**Biaxial strain in the (10-10) plane as a means of setting the electronic permittivity of KLuS2 (R-3m)**

This entry records the search for the biaxial strain in the (10-10) plane at which the electronic permittivity of KLuS2 (R-3m) reaches 4.617, within 0.010. Each run is an r2SCAN calculation performed in the unnamed plane-wave code. Calculations are available only at the following settings: -3, -1.5, 0, +1.5 and +3 %.

Starting at 0 %, the value obtained is 4.530. This is below the target. Since a single run does not show which direction to take, a second run is made at −3 %. It gives 4.659. A linear estimate based on the last two results places the target near −2.0 %. The closest setting that can be used is −1.5 %, and it yields 4.590. Although the target of 4.617 lies between the results for −3 % and −1.5 %, two adjacent settings, neither result is within the tolerance, and no further setting remains. Of the two, −1.5 % is closer, with 4.590. A linear estimate places the target at about −2.1 %.

For reference, all runs are summarised below in chronological order.

| strain (%) | electronic relative permittivity |
|---|---|
| 0 | 4.530 |
| −3 | 4.659 |
| −1.5 | 4.590 |